We looked for a crystal with an ionisation energy of 6.44 eV, within 0.10 eV, among 10 films with (001) faces. Each candidate was calculated in turn with PBEsol in Quantum ESPRESSO.

The band gap of each candidate was known from earlier calculations and is listed in the following table.

| candidate | crystal structure | film | band gap (eV) |
|---|---|---|---|
| YNbO4(001) | P2/c | 5.3 Å | 4.112 |
| NaBr(001) | rock salt | 8.9 Å | 4.241 |
| ZrTiO4(001) | I4_1/a | 7.8 Å | 3.122 |
| Sr2PdO3(001) | – | 13 Å, Sr at the surface | 0.267 |
| CrO2(001) | P4_2/mnm | 5.8 Å | 0.535 |
| BaWO4(001) | I4_1/a | 12.5 Å | 4.593 |
| BaLa2HfO6(001) | P2_1/c | 17.4 Å | 2.889 |
| LiInSi2O6(001) | C2/c | 5.1 Å | 1.342 |
| TiO2(001) | Pnma | 4.5 Å | 2.249 |
| KSbF6(001) | Fm-3m | 4.5 Å | 5.477 |

Earlier results for films with (001) faces had shown that those with a larger band gap mostly had a higher ionisation energy, and this guided the choice.

A first calculation, for LiInSi2O6(001), gave an ionisation energy of 6.06 eV. As the value was below the target, TiO2(001) was calculated next, having a larger band gap, 2.249 eV. It gave 6.43 eV. This crystal matched the target, and the search was complete after two runs.